The aim is to find the pressure at which the density of states near the Fermi level of ReMoS4 (P-6m2) reaches 0.485 states/eV per atom, to within 0.005 states/eV per atom. Calculations with LDA in VASP 6.6.1 are used for this. Structures come from an earlier relaxation with PBE+D3(BJ). Calculations are restricted to 0, 2, 4 and 6 GPa, with no values in between.

At 0 GPa, the first result is 0.555 states/eV per atom. The search began at one end of the range, where the value came out too high. Moving to the only side left, 2 GPa gives 0.512 states/eV per atom. From the last two runs, a linear estimate places the target at roughly 3.3 GPa. The run at 4 GPa, the nearest setting, yields 0.483 states/eV per atom. That is close enough to 0.485 states/eV per atom, and the search finishes here.